Calculations with TASK in GPAW are used to find the biaxial strain in the (001) plane at which the band gap of Zn2TeS (P-4m2) comes to 2.353 eV, within 0.004 eV. The structures themselves come from an earlier relaxation with PBEsol. The available runs cover 0, +1.2, +2.4 and +3.6 % and nothing in between.

The first run, at 0 %, gives 2.273 eV. The search began at one boundary of the settings, where the value proved too low. Moving to the only side left, it tries +2.4 % and finds 2.330 eV.

A straight line through the last two runs reaches the target at about +3.4 %. The nearest available setting is +3.6 %, which gives 2.356 eV. With the target reached within the tolerance, no further runs are needed. In total the search took three runs.

All of the runs discussed above are gathered here in the order they were performed.

| strain (%) | band gap (eV) |
|---|---|
| 0 | 2.273 |
| 2.4 | 2.330 |
| 3.6 | 2.356 |